## Screening of crystals of space group R32 that contain nitrogen for a given density

We sought the crystal among 10 crystals of space group R32 that contain nitrogen whose density is 15.410 g/cm³, within 0.200 g/cm³. The density was calculated for one candidate at a time with PET-OMat-S in UPET.

Each candidate is listed below with its known mean atomic mass.

```
candidate  mean atomic mass (u)
Ti2TaN3                      53
TaNb2N3                      68
ZrNb5N6                      53
VW2N3                        77
Hf3Ti3N4                     74
Sc5InN6                      35
TaW2N3                       98
CrMo2N3                      48
AlMo2N3                      43
TaNb5N6                      61
```

In earlier results for crystals of space group R32 that contain nitrogen, crystals whose mean atomic mass is higher mostly have a higher density. We rely on this trend when selecting candidates.

The first candidate was Ti2TaN3, with a density of 8.659 g/cm³. Since the value was below the target, we chose a crystal with a higher mean atomic mass. The choice was TaW2N3, at 98 u, which gave 15.435 g/cm³. It is therefore the crystal that was looked for. The search required two runs.